### Selection among point defects in crystals that contain lanthanum by defect formation energy

Among 10 point defects in crystals that contain lanthanum, a crystal is sought whose defect formation energy is 12.465 eV ± 0.500 eV. Candidates are calculated one by one with PET-OMat-S in UPET. Earlier calculations give the following values of outward shift of the neighbours for the candidates.

```json
[
  {"candidate": "LaPd3", "crystal structure": "Cu3Au type", "defect": "La vacancy, cell of 31 atoms", "mean outward shift of neighbours (Å)": -0.08},
  {"candidate": "LaH2", "crystal structure": "fluorite", "defect": "H vacancy, cell of 47 atoms", "mean outward shift of neighbours (Å)": 0.03},
  {"candidate": "LaYGeO5", "crystal structure": "Pc", "defect": "Ge vacancy (site 1 of 2), cell of 31 atoms", "mean outward shift of neighbours (Å)": 0.36},
  {"candidate": "LaLuPt2Bi2", "crystal structure": "R3m", "defect": "La-on-Pt antisite (next to 4 Bi, 1 La and 3 Lu), cell of 24 atoms", "mean outward shift of neighbours (Å)": 0.18},
  {"candidate": "LaGdH6", "crystal structure": "R-3m", "defect": "La-on-Gd antisite, cell of 32 atoms", "mean outward shift of neighbours (Å)": 0.08},
  {"candidate": "LaYAl2O6", "crystal structure": "R32", "defect": "La-on-Y antisite, cell of 40 atoms", "mean outward shift of neighbours (Å)": 0.11},
  {"candidate": "LaScO3", "crystal structure": "Pnma", "defect": "La-on-Sc antisite, cell of 40 atoms", "mean outward shift of neighbours (Å)": 0.19},
  {"candidate": "CaLaSn", "crystal structure": "P6_3/mmc", "defect": "Ca vacancy, cell of 35 atoms", "mean outward shift of neighbours (Å)": -0.16},
  {"candidate": "KLaTi2O6", "crystal structure": "P4/mmm", "defect": "La vacancy, cell of 39 atoms", "mean outward shift of neighbours (Å)": 0.09},
  {"candidate": "La2O3", "crystal structure": "Ia-3", "defect": "La vacancy (site 2 of 2), cell of 39 atoms", "mean outward shift of neighbours (Å)": 0.41}
]
```

Rule from earlier results, limited to point defects in crystals that contain lanthanum: a larger outward shift of the neighbours mostly goes with a higher defect formation energy. This rule guides the choice.

Run 1: the H vacancy in LaH2, 1.305 eV. The value is below the target, which calls for a larger outward shift of the neighbours. The La vacancy in La2O3, at 0.41 Å, gives 12.493 eV. This crystal is the one sought, and the search ends after two runs.